The aim is to find the share of Sc replaced by Ga at which the formation energy of Sc2O3 (R-3c) reaches -2.9070 eV/atom within 0.0900 eV/atom. Each run uses PBEsol in GPAW. Only the settings 0, 25, 50, 75 and 100 % are available for calculation.

The search starts at 100 %, which gives -1.9284 eV/atom. A value that is too high at the end of the range leaves only one direction open. This was the case for the first run. The next run used 50 %. The calculation gave -2.7393 eV/atom.

The target has not yet been reached in this direction. The next run is at 0 % and gives -3.6088 eV/atom. The target is bracketed by the runs at 0 % and 50 %. The run at 25 % yields -3.1663 eV/atom. No available setting meets the target of -2.9070 eV/atom within the tolerance. The target falls between the results for 25 % and 50 %, which are adjacent settings. Of these two, 50 % comes closest, with -2.7393 eV/atom. Linear interpolation places the target at about 40 %.